## Biaxial strain in the (110) plane needed for InCuSe2 (I-42d) to reach a target volume per atom

Calculations with PET-OMat-S in UPET were run to find the biaxial strain in the (110) plane that brought the volume per atom of InCuSe2 (I-42d) to 26.1 Å³ within 0.1 Å³. Runs were restricted to 0, +0.8, +1.6 and +2.4 %.

At +0.8 %, the initial run yielded 25.6 Å³. Because stretching a crystal usually gives it more volume, and because the value so far was too low, the search continued with +2.4 %. This run gave 26.1 Å³. The tolerance was met, and the search ended here.